Target: an in-plane stress of 1.742 GPa ± 0.200 GPa for Co2Pd3Si10 (I4/mmm). The setting varied is biaxial strain in the (001) plane, and each run is a MACE-MPA-0 calculation in MACE. The available settings are limited to -1.6, -0.8, +0.8 and +1.6 %.

A first calculation at −0.8 % returns −0.746 GPa.

The value so far is too low. Since more stretching needs more tensile stress, the next run used +1.6 %, which gave 1.634 GPa. As this is close enough to the target of 1.742 GPa, no further runs were needed.